This section describes a search among 11 crystals of space group I-4 for a volume per atom of 10.7 Å³ (tolerance 0.8 Å³). Candidates were calculated sequentially with SevenNet-l3i5+D3(BJ) in SevenNet. The candidates and their known mean atomic mass are as follows.

```
candidate  mean atomic mass (u)
ScTi2TaO8                    37
GaIn4As5                     90
Al4GaAs5                     55
GaIn4Sb5                    114
GaIn4N5                      60
In2CdTe4                    122
TlCu2BSe4                    82
GaIn4P5                      68
Ga2CdSe4                     81
ScSbO4                       38
InCu2BSe4                    71
```

Previous results for crystals of space group I-4 show a general tendency for the volume per atom to be larger when the mean atomic mass is higher, and candidates were chosen with this in mind. The first calculation, for InCu2BSe4, yields a volume per atom of 20.5 Å³. This is too high, so a crystal with a lower mean atomic mass was chosen next: ScTi2TaO8, with a mean atomic mass of 37 u. It gives 10.3 Å³. The search thus ends with this crystal, whose value agrees with the target of 10.7 Å³ within the tolerance.